# Finding the pressure at which KZnF3 (cubic perovskite) reaches a chosen band gap

The aim here is to find the pressure at which the band gap of KZnF3 (cubic perovskite) reaches 4.794 eV, within 0.030 eV. This is done with calculations using r2SCAN in VASP. No settings other than 0, 3, 6 and 12 GPa can be used in the calculations.

The search starts at 12 GPa, where the result is 4.870 eV. Since the first result was too high and it came from the setting at the very end of the range, the search had to move in the only direction left. This led to 6 GPa, which gave 4.736 eV. Between 6 GPa and 12 GPa there are no further settings to try, and the target of 4.794 eV lies between their results without either being within the tolerance. The closest result is 4.736 eV, obtained with 6 GPa. A straight line between the two points crosses the target at about 8.6 GPa.